**The volume per atom of AlN (wurtzite) as a function of the biaxial strain in the (10-10) plane**

Which biaxial strain in the (10-10) plane brings the volume per atom of AlN (wurtzite) to 10.56 Å³, within 0.01 Å³, was established by successive PBE calculations with VASP. Only the settings -1, -0.5, 0, +0.5 and +1 % can be examined, as the runs are restricted to these values.

The search begins at −1 %, where the value is 10.48 Å³.

Because stretching a crystal usually gives it more volume, a result that is too low points to the side of the range where −0.5 % lies, and the run at that setting gave 10.56 Å³. This lies within the tolerance, and the search ended there.